At which biaxial strain in the (10-10) plane does the volume per atom of HfGaCo (P-62m) reach 14.496 Å³, within 0.040 Å³? Calculations with optB88-vdW in SIESTA answer this. Only the values -4.5, -3, -1.5 and 0 % can be sampled in the calculations.

The search begins at 0 %, which gives 15.229 Å³. The value so far is too high. We know that stretching a crystal usually gives it more volume. The next run therefore used -3 %. It gave 14.736 Å³. A linear estimate from the last two runs puts the target near -4.5 %. The closest setting is -4.5 %. It gives 14.492 Å³. This is within the tolerance of the target. The search ends here.